Calculations with LDA in FLEUR are used to identify, among 11 crystals that contain ruthenium, a crystal with a density of states near the Fermi level of 0.49 states/eV per atom, within 0.02 states/eV per atom. Candidates are taken one at a time. The structures used here had been relaxed previously with a separate method, r2SCAN.

The table below lists each candidate together with its mean atomic mass, which is already known.

| candidate | structure | mean atomic mass (u) |
|---|---|---|
| AlRu | CsCl type | 64.03 |
| VRuSi | half-Heusler | 60.03 |
| Ta2Ru3MoSi3 | Amm2 | 93.92 |
| PtRuW2 | Pmm2 | 165.96 |
| Al3Cu2Ru | P4/mmm | 51.52 |
| ZrRuSb | P31m | 104.68 |
| Al4CuRu | C2/m | 45.42 |
| AlRuBi2O6 | R-3 | 64.20 |
| TiTaRu2 | P4/mmm | 107.74 |
| Sr2TiRuO6 | P4/mmm | 42.02 |
| Al4Co2RhRu | I4/mmm | 53.72 |

Among crystals that contain ruthenium, earlier calculations indicate that those with a higher mean atomic mass generally also have a higher density of states near the Fermi level, and the selection was made on this basis.

The first calculation, for Sr2TiRuO6, yields a density of states near the Fermi level of 0.36 states/eV per atom. To raise the result, a candidate with a higher mean atomic mass is selected: Al4Co2RhRu (53.72 u), giving 0.29 states/eV per atom. The calculation for Al4Co2RhRu moved the result away from the target, in contradiction to the rule of thumb. The mean atomic mass alone does not decide the outcome, and further candidates are calculated. Since the result is too low, AlRuBi2O6 is chosen next for its higher mean atomic mass of 64.20 u. Its calculated value is 0.50 states/eV per atom. This crystal is therefore the one sought.